## Searching among films that contain nitrogen for a target ionisation energy

Using revTPSS in VASP 6.6.1, we compute the ionisation energy of 10 films that contain nitrogen one by one until a candidate reaches 5.66 eV within 0.08 eV. The crystal structures come from a prior relaxation with r2SCAN. The table below gives the band gap of every candidate from earlier calculations.

```
candidate,crystal structure,film,band gap (eV)
KNO3(11-20),R3m,11.0 Å,3.33
AlN(10-10),wurtzite,10.8 Å,2.81
ScAl2InN4(11-20),P3m1,8.3 Å,1.54
NaTaN2(11-20),R-3m,9.3 Å,1.62
YScInN3(110),I4mm,9.4 Å,0.94
Si3As3N(0001),P6_3/m,9.6 Å,1.23
NaNO2(110),Imm2,6.1 Å,3.02
CsCSN(100),Pnma,7.9 Å,4.42
LiSi2N3(110),Cmc2_1,4.6 Å,3.41
Sc3AlInN5(010),Imm2,9.0 Å,0.97
```

For films that contain nitrogen, a larger band gap mostly goes with a higher ionisation energy in earlier results. We use this trend to choose the next candidate. The first candidate is KNO3(11-20), whose ionisation energy comes out at 6.08 eV. To bring the value down, we move to AlN(10-10), which has a smaller band gap (2.81 eV). Its result is 5.61 eV. This crystal fulfils the criterion, which concludes the search.